**Search among crystals that contain rubidium for a target volume per atom**

This report tracks a search among 13 crystals that contain rubidium for a volume per atom of 15.76 Å³ within 1.00 Å³, using PET-MAD-S 1.6 in UPET, one candidate per run. The mean atomic mass of each candidate is already known:

| candidate | structure | mean atomic mass (u) |
|---|---|---|
| RbCl | P6_3/mmc | 60.46 |
| Rb5PCl2 | P4/mmm | 66.15 |
| RbSr2AsI2 | P-6m2 | 98.24 |
| RbBr2Cl | P4/mmm | 70.18 |
| RbNaS | P4/nmm | 46.84 |
| RbSrCl3 | P4/mbm | 55.89 |
| RbLiS | P4/nmm | 41.49 |
| CsRbLiInCl6 | F-43m | 55.28 |
| Rb2AgBiCl6 | P4/mmm | 70.05 |
| CsRbNaScF6 | P4_2/mmc | 40.03 |
| Rb2PtCl4 | P4/mmm | 72.55 |
| Rb4TiPtF12 | P-3m1 | 45.16 |
| Rb2BrCl | P4/mmm | 71.57 |

Among crystals that contain rubidium, a higher mean atomic mass has mostly gone with a larger volume per atom in earlier results, and the choice follows this. Starting with RbBr2Cl, we obtain a volume per atom of 43.21 Å³. The result is above the target, so the next candidate has a lower mean atomic mass. CsRbNaScF6, at 40.03 u, gives 16.41 Å³. That matches the target of 15.76 Å³, so this crystal is the one sought. The search ends after two runs.